Search for a target minimum direct gap among crystals of space group R3m that contain sulfur

Aim: find which of 10 crystals of space group R3m that contain sulfur reaches a minimum direct gap of 0.902 eV, give or take 0.060 eV. Method PBE, program unnamed, one crystal at a time. Known mean atomic mass of each candidate:

| candidate | mean atomic mass (u) |
|---|---|
| Hf4SeS7 | 84.78 |
| MgBe3Te2S2 | 46.33 |
| CdPbTeS | 119.82 |
| ZrSeS | 67.42 |
| SnSeS | 76.58 |
| ZnBe3Se3S | 45.17 |
| Sn4SeS7 | 64.85 |
| Na3SbSeS3 | 45.74 |
| RbLuSO | 77.12 |
| Zn2SeS | 60.45 |

My choice follows earlier results for crystals of space group R3m that contain sulfur, in which a higher mean atomic mass mostly came with a smaller minimum direct gap.

For RbLuSO, the first candidate, the minimum direct gap is 2.071 eV.

Too high, so next a crystal with a higher mean atomic mass: CdPbTeS, at 119.82 u. It gives 0.907 eV.

This crystal meets the target of 0.902 eV, and the search is over.